PBE calculations in GPAW 26.7.0, one candidate at a time, are used to find which of 9 films that contain tin has a work function of 4.16 eV to within 0.03 eV.

Earlier calculations give the mean nearest-neighbour distance of each candidate:

| candidate | crystal structure | film | mean nearest-neighbour distance (Å) |
|---|---|---|---|
| IrSn(11-20) | NiAs type | 6.1 Å | 2.6513 |
| Si2Ge2SnC(010) | Cm | 5.5 Å | 2.1024 |
| LiAuSn(10-10) | P6_3/mmc | 4.1 Å | 2.7949 |
| GeSnBr(0001) | – | 7 Å, H-capped, Br at the surface | 2.5025 |
| CuPtSn2(010) | Pnnm | 3.6 Å | 2.6520 |
| Ba2Sc2Si2GeSn(010) | – | 8 Å, Sn at the surface | 2.7730 |
| NiCu2Sn(001) | Cmcm | 4.3 Å | 2.5341 |
| Ga3Sn(010) | – | 8 Å, Sn at the surface | 2.6072 |
| Ge3Sn4(001) | C2/m | 12.3 Å | 2.8738 |

Earlier results for films that contain tin show that those with a larger mean nearest-neighbour distance mostly have a smaller work function. This guides the choice of the next candidate.

The first candidate is Si2Ge2SnC(010). Its work function comes out as 4.44 eV. The result is too high. Moving to a larger mean nearest-neighbour distance, GeSnBr(0001) at 2.5025 Å gives 5.73 eV. The rule of thumb fails for GeSnBr(0001): its result moved away from the target. So mean nearest-neighbour distance is not the only factor. The search goes on. To bring the value down, Ge3Sn4(001) is chosen for its larger mean nearest-neighbour distance (2.8738 Å). Result: 4.16 eV. That is within the tolerance around the target of 4.16 eV, so this crystal is the answer. The search took three runs.